The question here is which pressure gives Pb6SeS5 (C2/m) a volume per atom of 25.307 Å³, within 0.080 Å³, and we settled it with PBEsol calculations in VASP 6.6.1. Calculations are available only at 0, 1, 2 and 4 GPa, so the answer is limited to these settings.

Starting at 4 GPa, we obtain 24.582 Å³. The value so far is too low, and since pressure lowers the volume per atom, the next run moved to 1 GPa, which gave 25.735 Å³. A straight line through the last two runs reaches the target at about 2.1 GPa. The nearest available setting is 2 GPa, which gives 25.344 Å³. This is within the tolerance, which ends the search after three runs.